**Controlling the density of Cr3Ru3P2 (Pm) with the biaxial strain in the (010) plane**

Runs with PBEsol in VASP 6.6.1 were used to locate the biaxial strain in the (010) plane at which the density of Cr3Ru3P2 (Pm) equals 8.72 g/cm³ to within 0.01 g/cm³. Runs are restricted to the following settings: -1, 0, +1 and +2 %.

At +1 %, the first calculation gives 8.64 g/cm³. So far the value is too low. The next setting follows from the fact that stretching a crystal usually lowers its density, which points to -1 %. Its result is 8.80 g/cm³. Linearly, the last two runs point to about 0.0 %. The nearest setting is 0 %, and the calculation there gives 8.72 g/cm³. With this result inside the tolerance, the search is complete after three runs.